The question is which strain along [11-20] under uniaxial stress brings the electronic permittivity of YAuO2 (P6_3/mmc) to 5.78, within 0.01. Runs with PBEsol in VASP 6.6.1 are used to find it. Runs could be carried out at -3, -1.5, 0, +1.5 and +3 % and at no other setting.

Starting at 0 %, the calculation returns 5.69. The first value falls below the target. A second run at -1.5 % is needed to find the direction, and it gives 5.74. Following a straight line through the two latest results, the target should lie near -2.7 %. The run is made at -3 % and yields 5.80. The target of 5.78 is not reached within the tolerance by any available setting. It lies between the results for -3 % and -1.5 %, which are neighbours in the range. The result for -3 % is nearer, at 5.80. A linear estimate puts the target at about -2.5 %.